Calculations with PBEsol in ABINIT 10.8.3 are used to find the biaxial strain in the (0001) plane at which Si (P6_3/mmc) has a density of 2.33 g/cm³, to within 0.01 g/cm³. Calculations are available for -2.25, -1.5, -0.75 and 0 % only.

A first run at -0.75 % gives 2.36 g/cm³. The result is too high, and stretching a crystal usually lowers its density. The next setting is therefore 0 %, for which 2.33 g/cm³ is obtained. The target of 2.33 g/cm³ is met within the tolerance, and the search is stopped.